**Target minimum direct gap for GeO2 (rutile): a search over pressure**

At which pressure does the minimum direct gap of GeO2 (rutile) come to 2.267 eV, within 0.040 eV? Calculations with LDA, run in VASP, are used to settle this. Runs are possible only at the following settings: 0, 4, 8, 12 and 16 GPa.

The search begins at 0 GPa, where the calculation gives 1.865 eV. With the starting setting at the edge of what is available and its result below the target, the search can only proceed in one direction. It moves to 4 GPa, where the calculation returns 2.066 eV. The linear estimate from the last two runs is about 8.0 GPa. Taking the nearest available setting, 8 GPa, the calculation gives 2.260 eV. This meets the target within the allowed tolerance, and the search ends with three runs in total.

For reference, the runs described so far are listed below in the order in which they were performed.

```
pressure (GPa),minimum direct gap (eV)
0,1.865
4,2.066
8,2.260
```